## Finding the strain along [100] under uniaxial stress that gives VWC (Pmn2_1) a chosen transverse strain

For VWC (Pmn2_1), we search for the strain along [100] under uniaxial stress at which the transverse strain equals -0.5 % within 0.1 %. All runs use MACE-MPA-0 in MACE 0.3.16. Only -1.6, -0.8, +0.8 and +1.6 % are available as settings for the runs.

The search begins at +0.8 %, which gives -0.2 %.

We know that a crystal that is stretched in one direction usually shrinks across it. With the current value too high, this points to +1.6 %, which yields -0.5 %.

With this run the target -0.5 % is met within the tolerance. The search is complete after two runs.